The question is at which biaxial strain in the (0001) plane the density of GaBAsN (P-6m2) comes to 4.30 g/cm³, within 0.01 g/cm³. The runs use r2SCAN+D3(BJ) in VASP. Calculations can be done at -1, -0.5, 0, +0.5 and +1 % and at no other setting.

The first run, at 0 %, gives 4.38 g/cm³. The value is too high. We know that stretching a crystal usually lowers its density. So we move to +1 %. The result is 4.30 g/cm³. The target 4.30 g/cm³ is met within the tolerance. The search ends here.